Which of 14 crystals of three elements reaches a shear modulus of 82 GPa, within 3 GPa? We answer this with SevenNet-l3i5 in SevenNet, calculating one candidate at a time. From earlier calculations, the volume per atom of every candidate is known:

| candidate | structure | volume per atom (Å³) |
|---|---|---|
| Mo3SiC2 | P6_3/mmc | 12.105 |
| AlRu2W | Heusler | 14.538 |
| ZrPtGe | half-Heusler | 19.961 |
| Co6NiPt | P-6m2 | 11.507 |
| YGaTl | P-62m | 24.145 |
| Ge2SnO6 | C2 | 15.563 |
| Ca2Ge3O8 | C2/m | 12.113 |
| Al2Co3Ni3 | P-6m2 | 11.356 |
| Ge2TeS3 | R-3m | 22.491 |
| TiMoN2 | P-3m1 | 10.131 |
| Hg4TeSe3 | P3m1 | 32.474 |
| HfVO4 | P-42_1m | 11.487 |
| In4P3N | P-43m | 23.051 |
| CrFeTe2 | Pmma | 20.363 |

For crystals of three elements, earlier results link a larger volume per atom to a lower shear modulus in most cases, and the choice of the next candidate follows this trend.

The first candidate is ZrPtGe, with a shear modulus of 35 GPa.

The result falls short of the target. We pick TiMoN2, with a smaller volume per atom of 10.131 Å³, and obtain 84 GPa.

This is the crystal the search looks for, so the search stops.